### The effective electron mass of sheets that contain sulfur: finding a suitable crystal

Among 11 sheets that contain sulfur, we seek one whose effective electron mass is 0.35 mₑ, to within 0.02 mₑ. Each candidate is calculated in turn with PBEsol, using Quantum ESPRESSO 7.5.

Earlier work has established the band gap of all candidates. The values are as follows.

| candidate | band gap (eV) |
|---|---|
| Na2SnH6S6 | 2.689 |
| HgSbSeS2 | 1.011 |
| HgSbS3 | 1.228 |
| Sn4SeS7 | 1.326 |
| VReS4 | 1.327 |
| Sc2Pb2S5 | 0.490 |
| Ge4TeSeS2 | 0.920 |
| Pb3SO6 | 2.675 |
| GaSBr | 1.443 |
| Mo3TeS5 | 1.596 |
| W3TeS5 | 1.646 |

Among sheets that contain sulfur, a larger band gap has mostly gone together with a larger effective electron mass in earlier results. We use this tendency to choose among the candidates.

The search starts at Na2SnH6S6, whose calculated effective electron mass is 1.00 mₑ. The value lies above the target, which points to a crystal with a smaller band gap. For Ge4TeSeS2, with 0.920 eV, the result is 0.18 mₑ. The last two results suggest, on a straight line, a band gap of about 1.287 eV. We therefore calculate Sn4SeS7, whose band gap of 1.326 eV is the closest remaining, and obtain 0.35 mₑ. The result matches the target of 0.35 mₑ within the tolerance, so this is the crystal we were looking for.